Search among crystals of space group R3m for a given effective electron mass

I want to find which of the 11 crystals of space group R3m reaches an effective electron mass of 0.11 mₑ, within 0.02 mₑ. To answer this I calculate one candidate at a time with PBEsol in VASP 6.6.1.

For each candidate, the minimum direct gap is known from earlier calculations:

```
candidate    minimum direct gap (eV)
SrAlInO4                         2.1
NaAgBrCl                         2.2
NaSbSeO                          1.8
Al3Ga2As2P3                      1.3
GePbTeSe                         0.4
Mg5Te4S                          1.8
Zn3Ga2O6                         0.9
CdSnS2                           1.3
YScN2                            2.2
AlGa3As3P                        0.9
MgHgS2                           0.7
```

Among crystals of space group R3m, a larger minimum direct gap has mostly gone with a larger effective electron mass in earlier results, so I chose the next candidate on that basis.

1. The first candidate is NaSbSeO, with an effective electron mass of 0.30 mₑ.
2. Above the target, so next comes Al3Ga2As2P3, whose minimum direct gap is smaller at 1.3 eV. It gives 0.34 mₑ.
3. The rule of thumb fails for Al3Ga2As2P3, whose result is further from the target. I note that minimum direct gap is not decisive and go on. Since the result is above the target, I picked a crystal with a smaller minimum direct gap: MgHgS2, at 0.7 eV. It gives 0.10 mₑ.

That matches the target of 0.11 mₑ, and the search ends after three runs.